Goal: among 9 single layers that contain sulfur, find one whose band gap is 2.351 eV, allowing 0.040 eV either way. We run LAK in VASP 6.6.1 for one candidate at a time. Earlier calculations give the mean nearest-neighbour distance for each candidate:

| candidate | mean nearest-neighbour distance (Å) |
|---|---|
| Zr2SeS3 | 2.60 |
| Ge2SeS3 | 2.44 |
| InGe2SbS5 | 2.69 |
| SnSeS | 2.65 |
| GaS | 2.36 |
| W3MoS8 | 2.42 |
| AlS | 2.31 |
| InS | 2.55 |
| PtSeS | 2.44 |

For single layers that contain sulfur, earlier results suggest that the mean nearest-neighbour distance and the band gap tend to move in opposite directions: a larger mean nearest-neighbour distance mostly means a smaller band gap. That guides which candidate to try.

The first candidate is Ge2SeS3, and its band gap comes out as 0.827 eV. The result is below the target, so we move to a smaller mean nearest-neighbour distance and try AlS, at 2.31 Å. It gives 2.350 eV. This is close enough to the target of 2.351 eV, so the search ends with this crystal after two runs.